Which biaxial strain in the (001) plane yields a density of 10.246 g/cm³ (within 0.009 g/cm³) for Pd3PtRu2Si3 (Amm2)? We answer with PBE calculations in CP2K 2026.2. Only -1, 0, +1 and +2 % are available as settings for the runs.

The first run, at +2 %, gives 10.066 g/cm³.

The current result is too low. We use the fact that stretching a crystal usually lowers its density and choose 0 % as the next setting. This run gives 10.193 g/cm³.

Through the last two results, a straight line hits the target near -0.8 %. At -1 %, the nearest setting we can use, we get 10.250 g/cm³.

The result meets the target 10.246 g/cm³ within the tolerance, and we stop here after three runs.